### Selection of a crystal by elastic constant C11 from crystals of space group Pm-3m that contain nitrogen

To identify which of 13 crystals of space group Pm-3m that contain nitrogen reaches an elastic constant C11 of 368 GPa, within 10 GPa, the candidates are calculated in turn with PET-OMAD-S in UPET.

For each candidate, the mean nearest-neighbour distance from earlier calculations is shown in the table.

```
candidate  mean nearest-neighbour distance (Å)
HfNb3N4                                  2.203
AlIn3N4                                  2.270
Nb3MoN4                                  2.180
Ca3TlN                                   2.640
Sc3InN4                                  2.259
HfNb3CN3                                 2.212
Ti4CN3                                   2.111
Sc3NbN4                                  2.208
Sc3ZrN4                                  2.242
YIn3N4                                   2.358
TiNb3N4                                  2.174
Nb4C3N                                   2.217
HfIn3N4                                  2.320
```

Earlier results for crystals of space group Pm-3m that contain nitrogen show that a larger mean nearest-neighbour distance mostly goes with a lower elastic constant C11. This is used to guide the choice.

The first candidate is HfNb3CN3, for which an elastic constant C11 of 614 GPa is obtained. The result exceeds the target, and a candidate with a larger mean nearest-neighbour distance is therefore chosen, namely YIn3N4 (2.358 Å). It yields 278 GPa. A straight line through the last two results places the target at a mean nearest-neighbour distance of about 2.319 Å. Of the remaining candidates, HfIn3N4 comes nearest (2.320 Å) and gives 301 GPa. The value lies below the target. The next candidate, AlIn3N4, has a smaller mean nearest-neighbour distance (2.270 Å) and yields 296 GPa. With AlIn3N4, the search moves away from the target despite the rule of thumb, indicating that the mean nearest-neighbour distance is not all that counts. Further candidates are considered. As the value is too low, Nb4C3N is calculated next, its mean nearest-neighbour distance being smaller at 2.217 Å. The result is 569 GPa. From a linear estimate through the last two results, the target corresponds to a mean nearest-neighbour distance of about 2.256 Å. The closest remaining candidate is Sc3InN4, with 2.259 Å, which yields 366 GPa. The target is met by this crystal, so no further candidates are examined.